Selecting from crystals that contain tungsten by longitudinal speed of sound

This search covers 10 crystals that contain tungsten, and the aim is a longitudinal speed of sound of 5.55 km/s within 0.06 km/s. Candidates are calculated one by one with PBEsol in the unnamed code. The table below lists the mean nearest-neighbour distance for each candidate, taken from earlier calculations.

| candidate | structure | mean nearest-neighbour distance (Å) |
|---|---|---|
| TaWSi2C4 | P3m1 | 1.94 |
| W3MoN4 | P-6m2 | 2.17 |
| Cr5W2 | C2/m | 2.49 |
| BaW2S6 | C2/m | 2.40 |
| TaWMoN3 | P3m1 | 2.17 |
| WMoC | P3m1 | 2.10 |
| W2C | CdI2 type | 2.11 |
| Al5RuW2 | P4/mmm | 2.68 |
| TiIr2W | P4/mmm | 2.73 |
| Ni2Pt2W | C2/m | 2.59 |

For crystals that contain tungsten, earlier results point to a link: a larger mean nearest-neighbour distance usually comes with a lower longitudinal speed of sound. The search uses this as a guide.

1. For TaWMoN3, the first candidate, the longitudinal speed of sound comes out as 6.77 km/s.
2. Since the result is above the target, the next candidate has a larger mean nearest-neighbour distance. The choice is Ni2Pt2W (2.59 Å), which gives 5.03 km/s.
3. Linear estimation from the last two results suggests a mean nearest-neighbour distance of about 2.46 Å. With 2.49 Å, Cr5W2 is the nearest candidate left. It yields 6.25 km/s.

Based on the results so far and the selection rule, the crystal sought should have a mean nearest-neighbour distance between 2.49 Å and 2.59 Å. None of the candidates not yet tried lies there, so the search closes after three runs without a match. The closest computed value belonged to Ni2Pt2W: 5.03 km/s.